Here is the question. At which strain along [0001] under uniaxial stress does the volume per atom of ZnS (P6_3mc) reach 20.16 Å³, within 0.02 Å³? We answer it with SevenNet-l3i5 calculations in SevenNet. Nothing between the listed points is computed. The available settings are -1, 0, +1 and +2 %.

At +2 %, the first run gives 20.45 Å³. Right now we are too high. From physics, stretching a crystal usually gives it more volume. So the next run should use +1 %. That run gives 20.35 Å³. The last two runs define a straight line. That line reaches the target around -0.9 %. So we go to -1 %, which gives 20.15 Å³. This meets the target 20.16 Å³ within the tolerance. No more runs are needed.